### Search for the thickness of a film with (010) faces that gives YTlBr4 (Cmmm) a target electron affinity

The thickness of a film with (010) faces is to be found at which YTlBr4 (Cmmm) has an electron affinity of 3.508 eV, within 0.006 eV. Calculations are done with PBE in SIESTA. The geometries used here come from an earlier relaxation with PBEsol. Runs are restricted to the settings 5.2, 10.5, 15.7 and 20.9 Å.

At 10.5 Å, the first result is 3.497 eV. The result falls short of the target. To learn the direction, a second run is made at 15.7 Å. It gives 3.512 eV. The target is reached within the tolerance, and the search is stopped.